NaLaZr2O6 (P4/mmm): adjusting pressure to reach a prescribed density

At what pressure does NaLaZr2O6 (P4/mmm) attain a density of 5.10 g/cm³, to within 0.01 g/cm³? Calculations with SevenNet-0 in SevenNet 0.13.0 are used to answer this. Calculations are available only at the following settings: 0, 2, 4 and 6 GPa.

The initial setting is 4 GPa. This gives 5.20 g/cm³. The result up to this point is too high. Given that pressure raises the density, the setting 0 GPa is examined next. It gives 5.08 g/cm³. The target lies between the results at 0 GPa and 4 GPa, so the next run is made at 2 GPa, between the two. It gives 5.14 g/cm³. The search ends without a setting that satisfies the tolerance. Between the neighbouring settings 0 GPa and 2 GPa the result passes the target of 5.10 g/cm³, but neither is close enough. The best available is 0 GPa, at 5.08 g/cm³. Linear interpolation places the target at about 0.7 GPa.